The aim is to find, among 13 crystals of four elements, a crystal whose maximum zone-centre phonon frequency without LO shift is 420.1 cm⁻¹ to within 10.0 cm⁻¹. Each candidate is calculated in turn with MACE-MPA-0 using MACE 0.3.16.

The candidates and their mean nearest-neighbour distances, as obtained in earlier calculations, are as follows:

| candidate | structure | mean nearest-neighbour distance (Å) |
|---|---|---|
| ScTi2FeO6 | R3 | 1.966 |
| TaNb4C2N3 | P-6m2 | 2.240 |
| ScAl2BiO6 | P-3m1 | 1.949 |
| HfAu2PbO4 | P-3m1 | 2.102 |
| AlFeBi2O6 | R3 | 2.023 |
| LuScZr2O7 | Imma | 2.131 |
| Lu2ScAlO6 | I4/m | 1.976 |
| Ba2TaIrO6 | P4/mmm | 2.188 |
| Zn2SiGeP4 | Pc | 2.312 |
| ZrHf3CN3 | I4mm | 2.266 |
| HfTaNb2N4 | R-3m | 2.213 |
| ZrSi4Ge2C3 | P3m1 | 2.121 |
| AlGaBN3 | C222_1 | 1.714 |

In earlier results for crystals of four elements, those with a larger mean nearest-neighbour distance have mostly had a lower maximum zone-centre phonon frequency without LO shift, and this guides the choice here.

1. Ba2TaIrO6 was calculated first and gives a maximum zone-centre phonon frequency without LO shift of 638.8 cm⁻¹.
2. As the result lies above the target, the search continues with Zn2SiGeP4, where the mean nearest-neighbour distance is larger at 2.312 Å, and obtains 421.7 cm⁻¹.

Since this meets the target value 420.1 cm⁻¹, the search is finished.